The question here is what biaxial strain in the (001) plane brings the band gap of Y2Zr2O7 (Fd-3m) to 3.289 eV, to within 0.010 eV. Calculations with r2SCAN+rVV10 in the unnamed plane-wave code answer it. The runs are limited to the following settings: -2.4, -1.6, -0.8 and 0 %.

Starting point 0 %, result 3.340 eV. The value from the first run is too high, and that run used the end setting of the range. So the only settings worth trying are on the opposite side. With −0.8 % the result is 3.290 eV. Good enough. The search ends here, after two runs in total.